The aim is to find the share of P replaced by As at which the mean nearest-neighbour distance of AlP (zinc blende) reaches 2.3871 Å, within 0.0060 Å. This is determined by calculations with PBEsol in VASP. Results may be obtained at 0, 16.7, 66.7, 83.3 and 100 %, but not at intermediate or other settings.

The initial run is made at 66.7 % and gives 2.4016 Å. This value is too high, and a single run does not show which way to go. A second run is therefore made at 83.3 %, giving 2.4224 Å. The previous step took the value away from the target. On the other side, at 0 %, the result is 2.3689 Å. A linear estimate from the last two runs places the target near 28 %. The closest available setting is 16.7 %, which gives 2.3738 Å. The search ended without a matching setting. The results for 16.7 % and 66.7 %, adjacent among the available settings, bracket the target of 2.3871 Å, yet both lie outside the tolerance. The nearest result, 2.3738 Å, belongs to 16.7 %, and a straight line between the two results reaches the target at approximately 41 %.